The question is at which thickness of a hydrogen-capped film with (111) faces the band gap of Si (diamond) reaches 1.47 eV, within 0.03 eV. I answered it with HSE06@PBE calculations in GPAW. The geometries come from an earlier relaxation with r2SCAN. That is not the method behind the values here. Any run would have to use one of 6.3, 9.4, 12.6 and 15.7 Å.

Starting at 12.6 Å, I got 1.57 eV.

The value is above the target. With a single run the direction is unclear, so I tried 9.4 Å. That gives 1.73 eV.

The result moved away from the target. The next run, at 15.7 Å on the other side, gives 1.48 eV.

This one is within the tolerance. The search is finished.

The table below lists every run in the order it was done.

| thickness (Å) | band gap (eV) |
|---|---|
| 12.6 | 1.57 |
| 9.4 | 1.73 |
| 15.7 | 1.48 |